# Te2Se7 (P1): setting the lattice parameter a by means of the pressure

To determine the pressure at which Te2Se7 (P1) attains a lattice parameter a of 6.62 Å, within 0.01 Å, a series of PBEsol calculations was carried out in VASP. Only the settings 0, 0.5, 1 and 2 GPa can be examined, as the runs are restricted to these values.

The first calculation, at 0 GPa, gives 6.67 Å. It is known that pressure usually shortens the lattice parameters. As the result so far was too high, the search continued with 1 GPa, yielding 6.64 Å.

The straight line connecting the two latest results crosses the target at about 1.67 GPa, and the nearest available choice, 2 GPa, gives 6.61 Å. This lies within the tolerance, and the search ended there.